Finding the biaxial strain in the (0001) plane that gives WMoS4 (R3m) the required mean nearest-neighbour distance

We want the biaxial strain in the (0001) plane at which WMoS4 (R3m) has a mean nearest-neighbour distance of 2.396 Å, to within 0.002 Å. The runs below use MACE-MPA-0+D3(BJ) in MACE. Only the settings -2.4, -1.2, 0, +1.2 and +2.4 % can be used here, so any value in between has to be judged from these runs.

We start at 0 %. This gives 2.410 Å.

The current value is too high, and stretching a crystal usually moves its atoms apart. This points to -2.4 % as the next setting. The run gives 2.396 Å. This falls inside the tolerance, so no further runs are needed. In total the search took two runs.